I have 11 crystals of three elements to choose from and want one with a maximum zone-centre phonon frequency without LO shift of 173 cm⁻¹, within 10 cm⁻¹. The maximum zone-centre phonon frequency without LO shift is calculated with vdW-DF3-opt2 in Quantum ESPRESSO, candidate by candidate.

The following table lists the volume per atom for every candidate, as known from earlier calculations.

```
candidate              volume per atom (Å³)
MgAl2Se4 (R-3m)                        24.2
TiAlPt2 (P4/mmm)                       14.8
Ca2Ti2O5 (P4/mmm)                      12.1
GaInSe3 (P6_3/mmc)                     25.0
AlGeTe3 (P-31m)                        29.8
MgSc2Se4 (R-3m)                        27.3
Sc3AlO (Pm-3m)                         16.5
InNiSb (half-Heusler)                  20.3
GeSb2Te4 (R3m)                         31.6
MgZnS2 (P-4m2)                         21.1
Zn2BeS3 (Imm2)                         17.6
```

For crystals of three elements, earlier results suggest that the maximum zone-centre phonon frequency without LO shift is mostly lower where the volume per atom is larger. I let this guide the search.

I begin the search with Sc3AlO and obtain a maximum zone-centre phonon frequency without LO shift of 502 cm⁻¹. To bring the value down, I go to a crystal with a larger volume per atom: AlGeTe3 (29.8 Å³). It gives 283 cm⁻¹. The result lies above the target. Next I take GeSb2Te4, with a larger volume per atom of 31.6 Å³, and obtain 177 cm⁻¹. So this is the crystal the search was after, and I stop here.